For WS2 (R3m), the biaxial strain in the (0001) plane giving a maximum zone-centre phonon frequency without LO shift of 442.7 cm⁻¹, with a tolerance of 0.5 cm⁻¹, was searched for. The calculations were carried out at the r2SCAN+D3(BJ) level using the unnamed code. The accessible settings are restricted to -2.25, -1.5, -0.75 and 0 %, and no runs are possible at any other value.

At 0 %, a value of 439.2 cm⁻¹ was obtained in the first run. A value below the target was obtained in the first run, which used a setting at one end of the range. The search is therefore continued on the one remaining side, with -0.75 %. The result is 443.0 cm⁻¹. This lies within the tolerance, and the search is ended.